Searching crystals that contain phosphorus for a target estimated Vickers hardness

We want to find, among 11 crystals that contain phosphorus, one with an estimated Vickers hardness of 4.7 GPa, give or take 0.1 GPa. Candidates are calculated one after another with PET-OMat-S in UPET 0.3.1.

Earlier calculations provide the bulk modulus for every candidate, shown here.

| candidate | bulk modulus (GPa) |
|---|---|
| GaIn4As3P2 (Imm2) | 53.9 |
| AlIn4Sb2P3 (R3m) | 48.7 |
| AlGa2In3P6 (P31m) | 66.7 |
| InP (wurtzite) | 57.5 |
| Al4As3P (P3m1) | 68.7 |
| Al5Ga2InAs6P2 (Pm) | 65.5 |
| Ga3As2P (I-4m2) | 63.9 |
| Al3GaB2As5P (Cm) | 81.7 |
| Al2Ga3InAs5P (Cm) | 61.5 |
| Al3InP4 (P-43m) | 75.2 |
| Ga8SbAs2P5 (R3m) | 64.1 |

In earlier work on crystals that contain phosphorus, the estimated Vickers hardness has generally been higher where the bulk modulus is higher, so we pick candidates with that in mind.

We start with Al2Ga3InAs5P, which gives 5.6 GPa. Since the value is too high, a crystal with a lower bulk modulus comes next. That is GaIn4As3P2, at 53.9 GPa, and it yields 4.5 GPa. The last two results, taken on a straight line, reach the target at a bulk modulus of approximately 55.3 GPa. The candidate closest to this value is InP (57.5 GPa), for which the result is 4.7 GPa. That makes this the crystal we were after, and the search is complete.